This entry seeks the biaxial strain in the (001) plane at which Fe2Co2NiPd3 (P2/m) has a density of 9.588 g/cm³. A deviation of 0.020 g/cm³ is accepted. The runs use PBE in VASP. Only the settings -1.6, -0.8, 0, +0.8 and +1.6 % are available for runs.

Run one is at 0 %. It gives 9.687 g/cm³.

The result up to now is too high. The relevant fact is that stretching a crystal usually lowers its density. This points toward +0.8 %. At +0.8 % the value is 9.581 g/cm³.

This lies within the tolerance, and the search ends.

A value of exactly 9.588 g/cm³ is expected near +0.747 %, by interpolation between the runs.